The aim is the strain along [0001] under uniaxial stress at which LiNbS2 (P6_3/mmc) has a volume per atom of 15.272 Å³, within 0.008 Å³. Runs with PBEsol in GPAW are used to find it. The available settings are limited to -1.5, -1, -0.5 and 0 %.

Starting at 0 % gives a value of 15.427 Å³.

So far the value was too high. The next setting, −1 %, lies on the side indicated by the fact that stretching a crystal usually gives it more volume. Its result was 15.324 Å³.

A linear estimate points to roughly −1.50 %, so the next run is at the nearest setting, −1.5 %. It gives 15.273 Å³.

The value is close enough to the target, so no further run is needed. The search took three runs.